Target: a density of 9.28 g/cm³ for CrMo5N6 (C2/m), with a tolerance of 0.03 g/cm³. We vary the biaxial strain in the (001) plane and calculate each case with PBEsol in VASP 6.6.1. The settings we can actually compute are -3, -2, -1 and 0 %, and no others.

Run one, at 0 %: 8.96 g/cm³. So far the result is too low. The physics helps here: stretching a crystal usually lowers its density. Following that, we run -2 % and obtain 9.23 g/cm³. Good direction, not there yet. Going further to -3 % gives 9.36 g/cm³. -3 % and -2 % are neighbouring settings, and the target of 9.28 g/cm³ lies between their results. Neither result is within the tolerance, though. The closer one is -2 %, at 9.23 g/cm³. A straight line between the two results reaches 9.28 g/cm³ at about -2.4 %.